### Which of the elemental crystals has the wanted bulk modulus

Among 13 elemental crystals, one is wanted with a bulk modulus of 247 GPa, give or take 9 GPa. The bulk modulus comes from PBEsol calculations in the unnamed plane-wave code, run for one candidate at a time. Here are the candidates together with their volume per atom, as found in earlier calculations.

| candidate | structure | volume per atom (Å³) |
|---|---|---|
| Bi | C2/m | 32.37 |
| Zr | bcc | 22.00 |
| Sc | P6_222 | 23.70 |
| Ge | R-3 | 20.50 |
| Ge | Fmmm | 18.50 |
| Ca | bcc | 40.46 |
| Zr | P6/mmm | 22.22 |
| Co | P6_3/mmc | 10.41 |
| As | Cmce | 21.75 |
| Pb | P6_3/mmc | 29.91 |
| Si | R-3 | 17.72 |
| Re | P6_3/mmc | 14.55 |
| Tl | bcc | 28.60 |

Earlier results for elemental crystals show that those with a larger volume per atom mostly have a lower bulk modulus, which helps guide the choice.

The first candidate is Ge (Fmmm), and its bulk modulus comes out as 77 GPa.

To bring the value up, a crystal with a smaller volume per atom is needed. Co, with a volume per atom of 10.41 Å³, gives 242 GPa.

That matches 247 GPa within the tolerance, so this crystal is the one sought, found after two runs.